This memo covers a search through 12 crystals that contain hafnium for a formation energy of -1.6679 eV/atom, with a tolerance of 0.0900 eV/atom. I run rMS-RPBEl calculations in VASP 6.6.1 on one candidate at a time.

The mean atomic mass is already known for every candidate and is listed below.

| candidate | mean atomic mass (u) |
|---|---|
| HfGeO4 (Cmmm) | 52.5 |
| HfTi2C3 (Immm) | 51.7 |
| Zr2HfTiS4O4 (C2) | 50.1 |
| Mg2HfGeSe6 (R3) | 77.4 |
| Ba2HfTaO6 (Fm-3m) | 73.0 |
| HfS2 (Pca2_1) | 80.9 |
| Zr2HfTiO8 (C222) | 44.7 |
| Sc2HfN3 (P-3m1) | 51.7 |
| Zr2HfTiS2O6 (C2) | 47.4 |
| Zr2HfTiS6O2 (C2) | 52.8 |
| Zr2HfTiS8 (C222) | 55.4 |
| Hf2Co (I4/mcm) | 138.6 |

For crystals that contain hafnium, earlier results link a higher mean atomic mass to a higher formation energy in most cases. That guided which candidate I took.

1. First run: Mg2HfGeSe6, giving -0.8086 eV/atom.
2. Above the target, so next comes HfGeO4, whose mean atomic mass is lower at 52.5 u. It gives -2.3563 eV/atom.
3. A straight line through the last two points gives a target mean atomic mass of roughly 63.6 u. Among those left, Zr2HfTiS8 is closest at 55.4 u, and its result is -1.3063 eV/atom.
4. Since the result is above the target, I picked a crystal with a lower mean atomic mass: Zr2HfTiS6O2, at 52.8 u. It gives -1.6093 eV/atom.

That is within tolerance of the target, so this is the crystal the search was for.